## Finding the biaxial strain in the (0001) plane that sets the density of ZnHgS2 (P3m1)

The target is a density of 6.39 g/cm³ for ZnHgS2 (P3m1), with a tolerance of 0.01 g/cm³. The biaxial strain in the (0001) plane is varied, and each setting is calculated with PET-OMat-S+D3(BJ) in UPET. Only the values -3.6, -2.4, -1.2 and 0 % can be sampled in the calculations.

The first run, at −2.4 %, gives 6.28 g/cm³. The last value was too low. It is known that stretching a crystal usually lowers its density. This points to −3.6 % as the next setting. The run gave 6.39 g/cm³. This meets the target of 6.39 g/cm³ within the tolerance. The search ends.